The pressure at which the mean nearest-neighbour distance of SnGeSiC (Pmm2) equals 2.089 Å, to within 0.001 Å, is found by calculations in UPET 0.3.1 with PET-OMAD-S. Runs can be carried out at 0, 1.5, 3 and 4.5 GPa and at no other setting.

Starting at 1.5 GPa gives 2.106 Å. The current result is too high. It is known that pressure usually brings the atoms closer together. The search therefore moves to 4.5 GPa, which yields 2.089 Å. This meets the target 2.089 Å within the tolerance. The search ends, having taken two runs.